In this example, the question is which of 11 crystals that contain tungsten has a density of states near the Fermi level of 0.341 states/eV per atom, within 0.030 states/eV per atom. We calculate the density of states near the Fermi level for one candidate at a time, using SCAN in VASP. For the geometry, the structures were taken as relaxed earlier with r2SCAN.

We already know the mean atomic mass of all candidates. It is listed below.

| candidate | mean atomic mass (u) |
|---|---|
| WAs (wurtzite) | 129.4 |
| NbWCN (Pmma) | 75.7 |
| TiNbWSi6 (P2) | 54.8 |
| NbW (R-3m) | 138.4 |
| NbWCO (Pmma) | 76.2 |
| TaAgW3 (Cm) | 168.1 |
| NbW2Mo (Pm) | 139.1 |
| CuIrWMo (Pmm2) | 133.9 |
| WN (wurtzite) | 98.9 |
| HfWC2 (R-3m) | 96.6 |
| TaNbWC3 (P3m1) | 82.3 |

Earlier results for crystals that contain tungsten show that those with a higher mean atomic mass mostly have a higher density of states near the Fermi level. We can use this to guide the choice.

1. The first candidate is NbWCO, and its density of states near the Fermi level comes out as 0.479 states/eV per atom.
2. That is too high, so next is a crystal with a lower mean atomic mass: TiNbWSi6, at 54.8 u. It gives 0.328 states/eV per atom.

Here we have found the crystal we wanted, after two runs.